The mean nearest-neighbour distance of LaLuO3 (P2_1/m) depends on the biaxial strain in the (100) plane. Runs with PET-OMat-S+D3(BJ) in UPET are used to find where it comes to 2.2236 Å, within 0.0010 Å. Runs can only be done at -1.2, 0, +1.2 and +2.4 %. Nothing in between is available.

The search begins at 0 %, with a result of 2.2335 Å. The value so far is too high. Since stretching a crystal usually moves its atoms apart, the next run moves to -1.2 %, which gives 2.2238 Å. The target of 2.2236 Å is met within the tolerance, and the search finishes after two runs.